The task was to find, among 13 crystals of four elements, one whose bulk modulus was 231.4 GPa within 5.0 GPa. Candidates were calculated one at a time with LDA in CP2K 2026.2.

Earlier calculations had given the mean nearest-neighbour distance for every candidate, as listed below.

```
candidate             mean nearest-neighbour distance (Å)
GeSb2Te2Se2 (R-3m)                                  2.876
Cu2HgSiTe4 (Ama2)                                   2.574
AlInBSb3 (Cc)                                       2.418
Sn2TeSeS2 (P3m1)                                    2.678
Zn2Sn2TeSe3 (P4/mmm)                                2.819
In4TeSeS2 (P3m1)                                    2.617
CaHgSO (P6_3mc)                                     2.279
AlGaInN3 (P3m1)                                     1.938
SiGeSn2O8 (Immm)                                    1.844
SnPbSeS (Pmm2)                                      2.825
Al2CdSnO6 (P-3m1)                                   1.904
MnBi2Te2Se2 (R-3m)                                  2.841
Si4GeSnC2 (I-4)                                     2.053
```

We relied on a trend seen earlier for crystals of four elements, where those with a larger mean nearest-neighbour distance mostly had a lower bulk modulus.

The search began with GeSb2Te2Se2, at 58.7 GPa. The value fell short of the target, so we moved to a smaller mean nearest-neighbour distance and took Al2CdSnO6 (1.904 Å), which gave 126.0 GPa. This was too low, so the next candidate had a smaller mean nearest-neighbour distance: SiGeSn2O8, at 1.844 Å. It gave 231.8 GPa. It met the target of 231.4 GPa, so no further crystals were examined.